Which of the crystals of the CdI2 type has the wanted lattice parameter a

The goal is to find, among 13 crystals of the CdI2 type, a crystal whose lattice parameter a is 4.24 Å to within 0.03 Å. The lattice parameter a was computed with PBE+D3(BJ) in VASP 6.6.1, candidate by candidate. Known mean atomic mass for all candidates:

<table>
<tr><th>candidate</th><th>mean atomic mass (u)</th></tr>
<tr><td>ZrSe2</td><td>83.06</td></tr>
<tr><td>LiIn2</td><td>78.86</td></tr>
<tr><td>CdI2</td><td>122.07</td></tr>
<tr><td>IrSe2</td><td>116.72</td></tr>
<tr><td>VI2</td><td>101.58</td></tr>
<tr><td>TiS2</td><td>37.33</td></tr>
<tr><td>RhTe2</td><td>119.37</td></tr>
<tr><td>GeSe2</td><td>76.86</td></tr>
<tr><td>VCl2</td><td>40.61</td></tr>
<tr><td>RuS2</td><td>55.06</td></tr>
<tr><td>TiTe2</td><td>101.02</td></tr>
<tr><td>RhSe2</td><td>86.95</td></tr>
<tr><td>RuSe2</td><td>86.34</td></tr>
</table>

Among crystals of the CdI2 type, the earlier data show mean atomic mass and lattice parameter a mostly rising together: a higher mean atomic mass usually means a larger lattice parameter a. The choice of candidates follows that.

VCl2 comes first, at 3.61 Å. That's too low, so next is a crystal with a higher mean atomic mass: VI2, at 101.58 u. It gives 4.05 Å. Too low means going to a higher mean atomic mass. For RhTe2 (mean atomic mass 119.37 u) the result is 3.91 Å. RhTe2 went in the opposite direction to what the mean atomic mass suggested, so the mean atomic mass is only a rough guide. Since the result is below the target, I picked a crystal with a higher mean atomic mass, CdI2 with 122.07 u, and got 4.24 Å. This one meets the target of 4.24 Å, so the search ends here after four runs.